Which of 12 crystals of three elements has a minimum direct gap of 1.00 eV, within 0.08 eV? Candidates are calculated one after another with r2SCAN+rVV10, run in VASP 6.6.1. A separate rev-vdW-DF2 relaxation preceded these calculations.

Known in advance for all candidates is the mean atomic mass, given in the following table.

\begin{tabular}{lrr}
\hline
candidate & structure & mean atomic mass (u) \\
\hline
Y2Ge2Te5 & P-3m1 & 106.8 \\
Ge2Sb2Te5 & R3m & 114.1 \\
Ge2Bi2Te5 & R3m & 133.5 \\
WMo3Te8 & Imm2 & 124.4 \\
HfSnS4 & P-3m1 & 70.9 \\
ZrSnS4 & P-3m1 & 56.4 \\
HfWO5 & Pmc2\_1 & 63.2 \\
BaGeF4 & P4/nmm & 47.7 \\
WMoSe4 & Cc & 99.3 \\
GeSnO2 & Cmc2\_1 & 55.8 \\
TiSnS4 & P-3m1 & 49.1 \\
CdPb3O4 & P4mm & 99.8 \\
\hline
\end{tabular}

Previous results for crystals of three elements indicate that a higher mean atomic mass mostly comes with a smaller minimum direct gap. Candidates were chosen with this in mind.

1. For BaGeF4, taken first, the minimum direct gap is 4.34 eV.
2. The value lies above the target. A higher mean atomic mass is therefore sought, and WMo3Te8, at 124.4 u, gives 1.02 eV.

With this, a crystal matching the target of 1.00 eV is identified. The search ends here.